Question: which of 9 crystals that contain tellurium has a Debye temperature of 171.11 K, within 3.00 K? The Debye temperature is calculated with r2SCAN in VASP, one candidate at a time. Candidates and their known mean atomic mass:

| candidate | structure | mean atomic mass (u) |
|---|---|---|
| MgCd2Te3 | I-4m2 | 105.3 |
| PdPt3Te8 | R-3 | 142.7 |
| Cd2TeSe | Pmn2_1 | 107.8 |
| Cd2TeS | R3m | 96.1 |
| MgCd2Te2Se | P3m1 | 97.2 |
| MgTe | wurtzite | 76.0 |
| GaBiTeO6 | P312 | 55.8 |
| Mg2TeS | R3m | 52.1 |
| Cd2HgTe3 | I-4m2 | 134.7 |

Earlier results for crystals that contain tellurium show that those with a higher mean atomic mass mostly have a lower Debye temperature. This guides the choice of candidates.

The first candidate is Cd2HgTe3. Its Debye temperature comes out as 151.79 K.

The result is too low. Cd2TeSe, with a lower mean atomic mass of 107.8 u, follows and gives 171.37 K.

This crystal satisfies the tolerance for the target value 171.11 K, which ends the search after two runs.